For SrCaTi2O6 (I-42m), we look for the biaxial strain in the (001) plane that brings the density to 4.68 g/cm³, within 0.01 g/cm³. Each setting is calculated with optB88-vdW, using CP2K. The calculations are limited to -4.5, -3, -1.5 and 0 %, and no other settings are possible.

A first calculation at 0 % gives 4.50 g/cm³.

So far the result is too low. From physics we know that stretching a crystal usually lowers its density. Following that, the next run is at −1.5 %, which gives 4.59 g/cm³.

The linear estimate from the last two runs is about −3.0 %. The nearest setting that can be used is −3 %. It gives 4.68 g/cm³.

This is within the tolerance, so the search stops here.